Among 11 crystals of space group R-3m, a crystal with a Debye temperature of 705 K, within 20 K, is sought. Each candidate is calculated in turn with PET-OMAD-S using UPET 0.3.1.

For each candidate, the mean nearest-neighbour distance from previous calculations is given in the table below.

| candidate | mean nearest-neighbour distance (Å) |
|---|---|
| As | 2.53 |
| Zr2TiB6 | 2.01 |
| Mg7Te6Se | 2.91 |
| TaMo2B6 | 1.96 |
| Ca2PBr | 2.89 |
| K4BeP2 | 2.72 |
| Y2ScGaN4 | 2.28 |
| ZnPbTe2 | 2.95 |
| SiPb3S8 | 2.47 |
| MgHfBi2 | 2.98 |
| YOF | 2.30 |

The choice of candidates follows a trend seen in earlier results for crystals of space group R-3m, where a larger mean nearest-neighbour distance mostly goes with a lower Debye temperature.

For MgHfBi2, the first candidate, the Debye temperature comes out as 167 K. Since the value falls short of the target, a crystal with a smaller mean nearest-neighbour distance is chosen next. This is YOF, at 2.30 Å, which gives 484 K. With the result too low, the search turns to a smaller mean nearest-neighbour distance. TaMo2B6, with 1.96 Å, gives 695 K. The target of 705 K is met by TaMo2B6, at 695 K. The search took three runs.